To find the thickness of a film with (11-20) faces that gives Li4CdP2 (R-3m) a mean nearest-neighbour distance of 2.4450 Å within 0.0030 Å, I ran a series of PET-MAD-S 1.6 calculations with UPET. I could run the calculations only at the following settings: 4.4, 6.6, 8.7 and 10.9 Å.

The starting point was 8.7 Å, where the value came out as 2.4290 Å. The value was too low. Since one run alone does not indicate the direction, a second run followed at 10.9 Å, giving 2.4430 Å. With this value inside the tolerance, I ended the search, having made two runs.